Finding the share of N replaced by C that gives TaWN2 (Pmc2_1) the lattice parameter a I want

To find the share of N replaced by C at which TaWN2 (Pmc2_1) has a lattice parameter a of 2.894 Å (within 0.001 Å), I ran a series of PBE calculations with VASP. The calculations can only be done at 0, 6.25, 12.5 and 25 %, not at values in between.

The first run, at 12.5 %, gives 2.880 Å.

This falls short of the target, but one point alone does not tell the direction, so the next run is at 25 %. It gives 2.870 Å.

Reversing direction after a step the wrong way, the run at 6.25 % gives 2.886 Å.

The last step went the right way but not far enough, so the next run is further on at 0 %, giving 2.894 Å.

That meets the target: at 0 % the value is 2.894 Å, after four runs in total.